### Finding the right pressure for a chosen lattice parameter b in ReMoN2O2 (Pc)

The goal is a lattice parameter b of 4.791 Å for ReMoN2O2 (Pc), give or take 0.002 Å. The question is what pressure gets there. We use PBE calculations in VASP to find out. Runs were possible at a fixed set of settings only. These were 0, 2, 4 and 6 GPa.

The search begins at 2 GPa, with a result of 4.778 Å. It is known that pressure usually shortens the lattice parameters. With the value too low, the search turns to 0 GPa. The result there is 4.791 Å. This is close enough to the target of 4.791 Å. The search stops after two runs.